The question for this part of the work was at what strain along [0001] under uniaxial stress the Fermi velocity of TaVSiC (R3m) comes to 3.43 ×10⁵ m/s, within 0.01 ×10⁵ m/s. We answered it with LDA calculations in FLEUR MaX-R8.1. All calculations start from structures that had previously been relaxed with PBE. The set of settings we were able to run comprises -2, -1, 0, +1 and +2 % and nothing else.

At 0 %, the first calculation returned 3.49 ×10⁵ m/s. Since the value was above the target and one run alone gave no indication of direction, we tried +1 % next and obtained 3.43 ×10⁵ m/s. This lies within the tolerance, so the search ended here after two runs.